Finding the biaxial strain in the (0001) plane that gives SiC (P6_3mc) a chosen density

In this search, the setting that changes is the biaxial strain in the (0001) plane, and the goal is a density of 3.013 g/cm³ for SiC (P6_3mc), within 0.020 g/cm³. All runs use PBE in VASP 6.6.1. Only the following settings can be computed: -3, -1.5, 0, +1.5 and +3 %.

At 0 %, the starting point, the result is 3.172 g/cm³. The value so far is too high. Since stretching a crystal usually lowers its density, the next setting to try is +3 %, on the side this points to. It gives 3.006 g/cm³. The value now falls within the accepted range around the target, so the search is complete after two runs.